At which share of Si replaced by Al does the lattice parameter c of Si (C2/m) come to 6.353 Å, within 0.002 Å? Calculations with PET-OMat-S in UPET 0.3.1 are used to answer this. Runs are possible at 0, 2.08, 3.12 and 6.25 % only, so the answer has to be one of these settings.

Starting at 3.12 %, the calculation gives 6.367 Å.
A second run at 2.08 % is needed, because the value is too high and one point alone does not show the direction. It gives 6.362 Å.
According to a straight line through the two latest runs, the target should be met near 0.2 %. The nearest setting, 0 %, gives 6.352 Å.
That result lies close enough to 6.353 Å, so no further run is needed.